At which strain along [010] under uniaxial stress does SiO2 (C2/c) reach a volume per atom of 14.87 Å³, within 0.05 Å³? We settle this with PBEsol calculations done in VASP. The setup allows runs at -4.5, -3, -1.5 and 0 % only, and nothing in between.

The search begins at -3 %, with a result of 14.51 Å³. Our current value was too low. Physics helps here: stretching a crystal usually gives it more volume. That fixes the side of the next setting, 0 %, and the run there gave 15.22 Å³. The last two runs define a straight line that crosses the target at about -1.5 %. At -1.5 %, the closest setting we can use, the result is 14.86 Å³. This lies close enough to the target value of 14.87 Å³, so no further runs are needed.